Finding the pressure at which Pd (fcc) reaches a target Fermi velocity

This workflow looks for the pressure that brings the Fermi velocity of Pd (fcc) to 2.937 ×10⁵ m/s, allowing a deviation of 0.005 ×10⁵ m/s, and answers the question with LDA calculations in Elk 10.4.9. These calculations start from structures relaxed in a preceding step with r2SCAN. No runs can be made between the listed settings, which are 0, 1.5, 3 and 6 GPa.

At 0 GPa, the starting point, the result is 2.909 ×10⁵ m/s. With the starting setting at the edge of what is available and its result below the target, the search can only proceed in one direction. It moves to 3 GPa, where the calculation returns 2.963 ×10⁵ m/s. From the last two points, a linear estimate places the target at roughly 1.6 GPa. The run at 1.5 GPa, the closest setting on offer, returns 2.937 ×10⁵ m/s. The value is close enough to the target, and the workflow ends the search at this point.